A search over the biaxial strain in the (0001) plane for the strain normal to the plane of Si2GeC (P3m1)

This section determines the biaxial strain in the (0001) plane for which Si2GeC (P3m1) attains a strain normal to the plane of -0.284 %, to within 0.070 %, using PBEsol calculations in GPAW 26.7.0. Only the settings -1, -0.5, +0.5 and +1 % are available for the runs.

The first calculation, at -0.5 %, gives 0.352 %.

So far the value is too high. Since a crystal that is stretched in a plane usually gets thinner across it, the next setting should lie on the side that corrects this, and +1 % was chosen. It gave -0.601 %.

Drawing a straight line through the last two runs places the target near +0.50 %. The closest setting that can be used is +0.5 %, and there the result is -0.275 %.

This result lies close enough to the target, so no further runs are needed.